**Finding the biaxial strain in the (001) plane that gives ZrTaPb2O6 (P4/mmm) the wanted volume per atom**

The question is at which biaxial strain in the (001) plane the volume per atom of ZrTaPb2O6 (P4/mmm) reaches 13.560 Å³, within 0.020 Å³. I answered it with r2SCAN calculations in GPAW 26.7.0. For reference, the setup only allows runs at -2.25, -1.5, -0.75 and 0 %.

Starting at -2.25 %, the result is 13.434 Å³. As the value is too low and stretching a crystal usually gives it more volume, the search shifts to -1.5 %. That run gave 13.568 Å³. Good enough, as it's inside the tolerance, and the search ends there.